### Search over strain along [110] under uniaxial stress for a chosen minimum direct gap in PbTiO3 (P4mm)

At which strain along [110] under uniaxial stress does the minimum direct gap of PbTiO3 (P4mm) come to 4.262 eV, within 0.006 eV? Calculations with GLLB-SC in GPAW are used to answer this. Each structure had first been relaxed with PBE. Calculations are available only at the following settings: -1.5, -0.75, 0, +0.75 and +1.5 %.

At 0 %, the first run yields 4.201 eV. This is too low, and one run does not show which way to move, so a second run is made at -1.5 %. It gives 4.146 eV. The last two runs, joined by a straight line, point to about +1.66 %. The nearest setting that can be used is +1.5 %, giving 4.264 eV. This value is acceptable, being within the tolerance, and the search concludes with three runs in all.